The question to be answered is at which isotropic strain the band gap of BeS (zinc blende) reaches 3.27 eV, within 0.01 eV. It is answered by calculations with PBE in the unnamed code. Only a limited set of settings is available for the calculations, namely -3, -2.5, -1.5, -0.5, 0, +0.5, +1, +1.5, +2, +2.5 and +3 %.

A first run is made at -2.5 %, and a value of 2.97 eV is obtained.

A value below the target is obtained, and a second point is needed to see the trend. At -0.5 %, the result is 3.11 eV.

A straight line through the last two runs reaches the target at about +1.79 %. The nearest available setting is +2 %, which gives 3.27 eV.

This value is accepted, as it lies within the tolerance of the target.